The goal here is to find, among 9 crystals of space group R3m that contain germanium, one with a band gap of 1.04 eV, within 0.10 eV. Candidates were calculated one after another with HSE06 in VASP. Structures were relaxed with PBEsol first, and the properties were then calculated on those fixed structures with a different method. The candidates are listed below together with their mean atomic mass, which was already available.

| candidate | mean atomic mass (u) |
|---|---|
| Ge4SnTe2S3 | 76 |
| Ge6BiAs | 90 |
| Si2GeN4 | 26 |
| SiGe3 | 61 |
| Ge4SnTe4S | 95 |
| Ge2TeSe | 88 |
| Ti2GeSnO8 | 35 |
| GePb4TeSe4 | 134 |
| ZrTiGe2O6 | 38 |

For crystals of space group R3m that contain germanium, previous calculations suggest a simple rule: where the mean atomic mass is higher, the band gap is mostly smaller. The next candidate is picked accordingly. First in line is ZrTiGe2O6. Its band gap is 3.54 eV. That is too high, so a crystal with a higher mean atomic mass comes next: Ge2TeSe, with a mean atomic mass of 88 u. It gives 0.62 eV. A straight-line estimate through the last two results lands at a mean atomic mass of about 81 u. Since Ge4SnTe2S3, at 76 u, is closest among the rest, it was run next and gave 0.45 eV. Contrary to the rule of thumb, Ge4SnTe2S3 took the value further from the target. The mean atomic mass is evidently not the only factor, so the search carries on. Since the value is too low, the next candidate should have a lower mean atomic mass. That is SiGe3, at 61 u, and it yields 0.98 eV. This crystal is the one we were looking for, so the search stops here.